### The band gap of crystals of space group P6_3mc: a search for a given value

Calculations with PBEsol+D3(BJ) in GPAW 26.7.0 are performed on one candidate at a time to find which of 9 crystals of space group P6_3mc has a band gap of 3.34 eV, within 0.08 eV. The crystal structures had previously been relaxed with r2SCAN.

The mean atomic mass is already known for each candidate and is listed in the following table.

| candidate | mean atomic mass (u) |
|---|---|
| Zn2SeS | 60.4 |
| ZnHgS2 | 82.5 |
| ZnHgSe2 | 106.0 |
| CdS | 72.2 |
| HgS | 116.3 |
| SrSnS3 | 60.5 |
| ZnSe | 72.2 |
| MgS | 28.2 |
| ZnS | 48.7 |

Earlier results for crystals of space group P6_3mc show that those with a higher mean atomic mass mostly have a smaller band gap. This trend was used to guide the choice of candidates.

The first candidate is ZnS, for which a band gap of 2.02 eV is obtained. The value is too low, and MgS, having a lower mean atomic mass of 28.2 u, is therefore examined. It gives 3.29 eV. This crystal meets the target within the tolerance and is thus the one being looked for.